## KCl (rock salt): mean nearest-neighbour distance against share of Cl replaced by I

For KCl (rock salt), the mean nearest-neighbour distance depends on the share of Cl replaced by I. Using AM05 in SIESTA, we search for the share of Cl replaced by I that gives 3.311 Å, within 0.020 Å. Consider only 0, 25, 50, 75 and 100 %, since runs at any other setting are not possible here.

We begin at 0 % and obtain 3.182 Å. At the outermost setting the value is too low. The remaining candidates all lie on one side, and the next is 50 %. This run gives 3.412 Å.

Drawing a straight line through the last two results puts the target near 28 %. The closest setting available is 25 %. It gives 3.311 Å. This meets the target of 3.311 Å within the tolerance. The search ends after three runs.